To identify which of 11 crystals that contain lithium has a maximum zone-centre phonon frequency without LO shift of 839 cm⁻¹ within 20 cm⁻¹, we compute the maximum zone-centre phonon frequency without LO shift of individual candidates sequentially with r2SCAN in the unnamed code. The mean nearest-neighbour distance of each candidate, known from earlier calculations, is listed below.

```
candidate	mean nearest-neighbour distance (Å)
LiAuF6 (R-3)	1.92
Li2PNO2 (Cmc2_1)	1.70
SrLi2SnS4 (I-42m)	2.50
LiInSeS (I2_12_12_1)	2.48
LiPt5 (P6/mmm)	2.71
LiTaO2 (P6_3/mmc)	2.11
Li2MgZrO4 (I-4m2)	2.10
Li2CdGeSe4 (I-42m)	2.44
LiGa (Fd-3m)	2.67
LiO (P6_3/mmc)	1.78
LiAlS2 (I-42d)	2.30
```

As earlier results for crystals that contain lithium show, candidates whose mean nearest-neighbour distance is larger usually have a maximum zone-centre phonon frequency without LO shift that is lower. The search is steered by this trend. Calculation of the maximum zone-centre phonon frequency without LO shift of Li2PNO2, the first candidate, gives 1109 cm⁻¹. With the result too high, Li2MgZrO4 is selected for its larger mean nearest-neighbour distance (2.10 Å). Its calculated value is 546 cm⁻¹. From a straight line through the last two results, a mean nearest-neighbour distance of about 1.89 Å is expected to meet the target. The remaining candidate nearest to this is LiAuF6, at 1.92 Å, giving 627 cm⁻¹. The result being too low, the search proceeds to LiO, whose mean nearest-neighbour distance of 1.78 Å is smaller. It returns 836 cm⁻¹. This identifies the crystal sought, and no further candidates need to be examined.